# Density of InFeAgPd (F-43m) as a function of pressure

Target: a density of 10.10 g/cm³ for InFeAgPd (F-43m), within 0.03 g/cm³. Variable: pressure. Method: PBEsol in the unnamed code. Runs can be made only at 0, 2, 4 and 8 GPa. Settings in between cannot be run.

First run: 0 GPa, giving 10.05 g/cm³. Because pressure raises the density and the current value is too low, the next setting to try is 4 GPa. This yields 10.32 g/cm³. The target falls between the runs at 0 GPa and 4 GPa. Next: 2 GPa, with 10.19 g/cm³. No setting meets the tolerance. 0 GPa and 2 GPa are neighbouring settings. The target 10.10 g/cm³ lies between their results, but neither result is close enough. The closer one is 0 GPa, with 10.05 g/cm³. A straight line between the two results reaches the target at about 0.7 GPa.